Using r2SCAN in VASP, we calculate the mean nearest-neighbour distance of 11 crystals of space group P4/mmm that contain chromium, one at a time, until we find one at 2.56 Å within 0.03 Å.

The following table gives the known mean atomic mass for every candidate.

| candidate | mean atomic mass (u) |
|---|---|
| Hf3CrN4 | 80 |
| SrCrO2 | 43 |
| HfCrC2 | 64 |
| CrTeO6 | 34 |
| CrWO6 | 41 |
| CaCrO2 | 31 |
| V3Cr5 | 52 |
| CrSeO6 | 28 |
| CrSO6 | 23 |
| Ta3Cr5 | 100 |
| NbCrN2 | 43 |

Among crystals of space group P4/mmm that contain chromium, a higher mean atomic mass usually goes with a larger mean nearest-neighbour distance, according to earlier results. This helps us decide which candidate to try next.

Our first calculation is for SrCrO2, with a result of 2.15 Å.

Too low. The next candidate should have a higher mean atomic mass, so we pick Hf3CrN4, with 80 u, and get 2.15 Å.

We are too low, which points to a crystal with a higher mean atomic mass. With 100 u, Ta3Cr5 fits, and it gives 2.57 Å.

This crystal matches the target of 2.56 Å, so the search ends after three runs.